### Searching crystals of four elements for a target minimum direct gap

To find which of 10 crystals of four elements reaches a minimum direct gap of 0.782 eV within 0.100 eV, the candidates are calculated one after another with VASP at the evGW@r2SCAN level. Structural relaxation preceded the calculations and was performed with HSE06. The mean atomic mass of every candidate is already known and is listed in the following table.

```
candidate	structure	mean atomic mass (u)
Li8SiSnO8	Amm2	18.4
ScAlGa2O6	C2/m	30.7
Li8SnPbO8	Amm2	28.3
Cd4SiSnO8	P2/m	51.7
LaY2Sc3O9	Cm	39.7
Li2LaAlO4	C2/m	30.5
LaAlAg2O4	C2/m	55.7
Cd2Sn2AsP3	C2	78.8
Ba2HfTiO6	P4/mmm	59.7
HfCd4SiO8	P2/m	56.0
```

Among crystals of four elements, earlier results indicate that a higher mean atomic mass mostly goes together with a smaller minimum direct gap, which served as a guide in selecting the next candidate.

1. Calculated first, Li2LaAlO4 has a minimum direct gap of 5.682 eV.
2. Too high a result leads next to Cd2Sn2AsP3, whose mean atomic mass of 78.8 u is higher, and the calculation gives 0.848 eV.

As this result meets the target within the tolerance, this crystal is the one being looked for, and the search was complete after two runs.